We sought the pressure at which the lattice parameter a of Cu (fcc) reaches 3.526 Å to within 0.004 Å, using EAM calculations in LAMMPS 22 Jul 2025. Runs are available at 0, 3, 6, 9 and 12 GPa and at no other settings.

At 0 GPa, the initial run gave a value of 3.615 Å. It is known that pressure usually shortens the lattice parameters. With the current value too high, the search moved to 6 GPa, where the result was 3.567 Å. A linear estimate based on the last two runs places the target near 11.1 GPa. We therefore calculated at 12 GPa, the closest available setting, and obtained 3.527 Å. With this value inside the tolerance, the search was concluded.